We ask what strain along [001] under uniaxial stress brings the transverse strain of La4LuSc3Si4 (C2/m) to 0.20 %, allowing a deviation of 0.02 %. The answer is sought through calculations with PBEsol in VASP. Only the settings -1, -0.5, +0.5 and +1 % are open to calculation, which means that the value in question has to be located within this fixed set.

At +0.5 %, the starting point, the result is -0.09 %. It is known that a crystal that is stretched in one direction usually shrinks across it. With the current value too low, this fixes the side on which the search must continue, and the run with -0.5 % returned 0.09 %.

Drawing a straight line through the last two points, one expects the target near -1.11 %. The run at -1 %, the nearest setting to this, yields 0.19 %. With this value inside the tolerance, the search comes to an end.